Using Quantum ESPRESSO 7.5 at the PBEsol level, we searched for the pressure giving LiNbO2 (P6_3/mmc) a mean nearest-neighbour distance of 2.0670 Å, within 0.0040 Å. Only 0, 4, 8 and 16 GPa can be used as settings for the runs.

We started at 0 GPa, which gives 2.1101 Å. At this stage the value is too high. Given that pressure usually brings the atoms closer together, the next setting is 4 GPa, at 2.0878 Å. From the last two runs, a linear estimate gives roughly 7.7 GPa. The run at 8 GPa, the closest available, yields 2.0681 Å. This is close enough to 2.0670 Å, and the search ends after three runs.

The runs described above are listed below in the order in which they were carried out.

```
pressure (GPa),mean nearest-neighbour distance (Å)
0,2.1101
4,2.0878
8,2.0681
```